The aim is to find, among 12 crystals that contain germanium, one with an effective electron mass of 0.67 mₑ, within 0.02 mₑ. Candidates are calculated one at a time with GLLB-SC in GPAW. The crystal structures had been relaxed with rev-vdW-DF2 before these calculations.

Values of the minimum direct gap from earlier calculations are collected below for all candidates.

| candidate | minimum direct gap (eV) |
|---|---|
| GeBiSb3Te7 (P3m1) | 0.4 |
| GeBi3SbTe7 (P3m1) | 0.7 |
| GeBi3SbSe7 (P3m1) | 0.6 |
| GeSnBi4Se8 (C2/m) | 0.7 |
| Ge2SbAsSe5 (P3m1) | 0.4 |
| MgGeO2 (Pnma) | 2.4 |
| Ge2BrN (Pmn2_1) | 1.6 |
| Ge2NCl (Pmn2_1) | 1.6 |
| CdGe2I6 (P-3m1) | 3.1 |
| GeSnBi4S8 (C2/m) | 1.2 |
| Ge2SeS (Pmn2_1) | 1.7 |
| Ge8Te4Se3S (Pm) | 0.7 |

Guiding the choice here is a trend from earlier results for crystals that contain germanium, in which a larger minimum direct gap mostly comes with a larger effective electron mass.

Ge2BrN is the first candidate. Its effective electron mass is 0.31 mₑ.

Too low. Next comes CdGe2I6, whose minimum direct gap is larger at 3.1 eV, and it gives 0.68 mₑ.

The search is complete, since this crystal's result is within the tolerance.